Calculations with LDA in CP2K 2026.2 serve to find the strain along [0001] under uniaxial stress that brings the band gap of YGe2SbTe5 (P3m1) to 0.45 eV, to within 0.01 eV. Calculations are available only at 0, +0.8, +1.6 and +2.4 %, so the answer must be chosen from these settings.

Starting at +1.6 % gives 0.48 eV. With the value above the target and no slope available from one run, a second run is made at 0 %, giving 0.41 eV. A linear estimate places the target at about +0.91 %. At +0.8 %, the nearest available setting, the result is 0.45 eV. The result is within the tolerance, which ends the search after three runs.